### Selection of a crystal of prescribed Young's modulus from crystals of three elements

Objective: one of 10 crystals of three elements with a Young's modulus of 145.8 GPa, to within 8.0 GPa. Method: PET-OMat-S in UPET, one candidate per run.

For each candidate, the mean nearest-neighbour distance is available from earlier calculations and is given in the table below.

| candidate | mean nearest-neighbour distance (Å) |
|---|---|
| TiNbO4 (Pc) | 1.99 |
| VFeRu2 (Heusler) | 2.59 |
| MgAl3B8 (Fmmm) | 1.95 |
| CdHg5Se6 (Pm) | 2.71 |
| Ti3Al2Mo3 (R32) | 2.58 |
| VSiGe (P4/nmm) | 2.60 |
| ZrVZn (Imma) | 2.66 |
| Al7As5P2 (R3m) | 2.44 |
| ZrCr3B2 (P6/mmm) | 2.28 |
| Bi2SbTe3 (P-3m1) | 3.21 |

The selection is guided by earlier results for crystals of three elements: in these, the Young's modulus mostly falls as the mean nearest-neighbour distance rises. Initial candidate: ZrCr3B2, with 239.3 GPa. This is above the target, so the next candidate has a larger mean nearest-neighbour distance: ZrVZn, with a mean nearest-neighbour distance of 2.66 Å. It gives 147.8 GPa. This crystal is therefore identified as the one sought, and no further candidates are examined.